Among 11 crystals that contain gallium, one with a Debye temperature of 636.1 K to within 10.0 K is sought. Each candidate in turn is calculated with MACE-MPA-0 in MACE. For each candidate the volume per atom is already known from earlier work of this kind and appears in the table that follows.

| candidate | structure | volume per atom (Å³) |
|---|---|---|
| Al3Ga4InO12 | R3 | 9.87 |
| AlGa2Sb3As4P2 | Cm | 24.69 |
| GaB3Sb3P | R3m | 18.73 |
| La2ScGaO6 | Fm-3m | 12.65 |
| NaGaSe2 | I-42d | 27.22 |
| La2GaNi8Cu | P-6m2 | 14.83 |
| GaIn2Sb3 | Imm2 | 33.86 |
| Al5GaAs3N3 | P3m1 | 16.03 |
| Sc2AlGa3P6 | P31m | 22.76 |
| Sc2Zn2AlGaO8 | Pm | 11.42 |
| GaOs2P | P2_1 | 14.22 |

For crystals that contain gallium, previous results indicate that the Debye temperature is mostly lower where the volume per atom is larger. The search uses this to select candidates.

First, Al5GaAs3N3 is calculated. Its Debye temperature comes out as 396.3 K.

To raise the value, a crystal with a smaller volume per atom is needed. Al3Ga4InO12, with 9.87 Å³, gives 632.8 K.

This crystal meets the target, and the search ends after two runs.